Goal: find the share of Pb replaced by Mg at which the mean nearest-neighbour distance of PbSe (rock salt) reaches 3.069 Å, within 0.020 Å. Calculations with SCAN in VASP are used to answer this. Available settings for the runs: 0, 25, 50, 75 and 100 %, and no others.

A first run is made at 100 % and gives 2.727 Å.

With the starting run at the edge of the range and its value too low, all remaining candidates lie on one side. Result for 50 %: 2.938 Å.

Drawing a straight line through the two latest results puts the target at about 19 %, so 25 % is used as the nearest available setting. Result: 3.014 Å.

A straight line through the last two runs reaches the target near 7 %. The nearest available setting is 0 %, which gives 3.075 Å.

The result at 0 %, 3.075 Å, lies within the tolerance, so the search stops here after four runs.